Which of 8 crystals of space group P-3m1 has a Young's modulus of 76.80 GPa, within 7.00 GPa? I calculate the Young's modulus with MACE-MPA-0 in MACE, one candidate at a time.

The table shows the volume per atom of the candidates, taken from earlier calculations.

```
candidate  volume per atom (Å³)
Li2ZrN2                    10.4
K3I2Cl                     41.1
MgHfAl2O6                  10.7
Y2InN3                     14.2
YSc2BiO6                   14.4
TiSiO4                     20.6
CuAu3Sn4                   22.7
ScInO3                     12.1
```

Earlier results for crystals of space group P-3m1 show that those with a larger volume per atom mostly have a lower Young's modulus. I use this to guide my choice.

The first candidate is Y2InN3. Its Young's modulus comes out as 219.01 GPa. To bring the value down, I go to a crystal with a larger volume per atom: K3I2Cl (41.1 Å³). It gives 17.30 GPa. That is too low, so I turn to a crystal with a smaller volume per atom: CuAu3Sn4, whose volume per atom is 22.7 Å³. It gives 46.86 GPa. Since the value is too low, I choose a crystal with a smaller volume per atom, namely TiSiO4 at 20.6 Å³. Its result is 75.32 GPa. That matches the target of 76.80 GPa, and I stop after four runs.